Calculations with PET-OMAD-S in UPET 0.3.1 are used to identify which of 13 crystals that contain tantalum has an elastic constant C11 of 488.22 GPa, to within 10.00 GPa. They are done one candidate at a time.

The table below lists the formation energy of every candidate, taken from earlier calculations.

```
candidate  structure  formation energy (eV/atom)
TaWC            P3m1                       −0.37
Ta6AlSb         Pm-3                       −0.15
TaW2          I4/mmm                       −0.09
Ti2TaW3         P3m1                       −0.06
Ta2VMoC2        P3m1                       −0.50
TiTaN2           P-6                       −1.49
ZrTaN2         P-6m2                       −1.65
TaInC2        P6_3mc                        0.51
TaWN            P3m1                       −0.53
TaNbIr6        P-6m2                       −0.66
TiTaAl5Mo     P4/mmm                       −0.25
Ta3SiB2        P-3m1                       −0.49
Hf2Ta2CN3      P-6m2                       −1.31
```

Among crystals that contain tantalum, a higher formation energy has mostly been found together with a lower elastic constant C11 in earlier results. The search makes use of this.

The calculation for Hf2Ta2CN3, the first candidate, yields 447.22 GPa. The value is below the target, which points to a lower formation energy. Accordingly, TiTaN2 (formation energy −1.49 eV/atom) is calculated and gives 439.68 GPa. Against expectation, the result for TiTaN2 is further from the target than before. Other factors besides the formation energy must play a role. We continue. Since the value lies below the target, ZrTaN2 follows, with its lower formation energy of −1.65 eV/atom. It yields 490.90 GPa. The result falls within the tolerance, and the search among the crystals stops here after three runs.